# Finding the biaxial strain in the (0001) plane that gives TiFeBi2O6 (R-3) a target strain normal to the plane

Goal: a strain normal to the plane of 3.648 % (tolerance 0.300 %) for TiFeBi2O6 (R-3), by adjusting the biaxial strain in the (0001) plane. Method: PBEsol in VASP. The available settings are limited to -3, -1.5, +1.5 and +3 %, and I have no runs at any other value.

I started at +1.5 % and obtained -1.209 %. The value so far is too low. Since a crystal that is stretched in a plane usually gets thinner across it, I moved to -1.5 %, which gave 1.619 %. A straight line through the last two runs reaches the target at about -3.7 %. The nearest available setting is -3 %, which gave 3.478 %. The result lies within the tolerance of the target, so no further runs are needed.